Finding the biaxial strain in the (100) plane that gives Zr2TiGeO8 (Cm) a chosen band gap

At which biaxial strain in the (100) plane does the band gap of Zr2TiGeO8 (Cm) reach 3.112 eV, within 0.007 eV? Calculations with PBEsol in Quantum ESPRESSO answer this. Calculations are available only at the following settings: 0, +1, +2 and +3 %.

We start at 0 % and obtain 3.211 eV. Since the first run already sat at one end of the range of settings and its value was too high, the remaining candidates all lie on one side of it. Of these, +2 % comes next, and it gives 3.110 eV. With this, the target of 3.112 eV is met within the tolerance, and the search is complete. An interpolation between the runs places a value of exactly 3.112 eV at roughly +1.96 %.